The task was to find which of 14 crystals that contain aluminium had a band gap of 3.76 eV, within 0.10 eV. The band gap was calculated with mBJ in VASP for one candidate at a time. All crystals had first been relaxed with PBEsol, and these structures were then used for the calculations. Before the search began, the mean atomic mass of each candidate was known. It is given below.

| candidate | mean atomic mass (u) |
|---|---|
| Al2HgTe4 (I-4) | 109.28 |
| LaY3Al4O12 (Im-3m) | 35.28 |
| AlGa2BAs4 (Pm) | 59.62 |
| Al2GaInN4 (P3m1) | 36.82 |
| YAl2InN4 (P2/m) | 39.21 |
| Al2SiO5 (P-1) | 20.26 |
| ScZnAlO4 (R3m) | 28.76 |
| Al2SiSnO6 (R3) | 29.68 |
| Al3In2N5 (R3m) | 38.06 |
| SrZrAl2O6 (I-42m) | 32.88 |
| YScAl2N4 (Pm) | 30.48 |
| Al3Ga4N7 (R3m) | 32.71 |
| Y3Al2GaIn2N8 (Cm) | 45.76 |
| Al3In3As2P4 (Cm) | 58.26 |

Earlier results for crystals that contain aluminium showed that those with a higher mean atomic mass mostly had a smaller band gap, and this was used to guide the choice of candidates.

The first candidate was Al3In2N5, with a calculated band gap of 1.81 eV.

The value was too low. The next candidate therefore had a lower mean atomic mass: Al2SiO5, with 20.26 u, which gave 7.51 eV.

From a straight line through the last two results, the target corresponded to a mean atomic mass of about 31.97 u. Among the candidates left, Al3Ga4N7 was nearest at 32.71 u. Its result was 3.43 eV.

To bring the value up, a candidate with a lower mean atomic mass was needed. The choice was ScZnAlO4, at 28.76 u, and its result was 3.75 eV.

This was the crystal that was being looked for, so the search ended.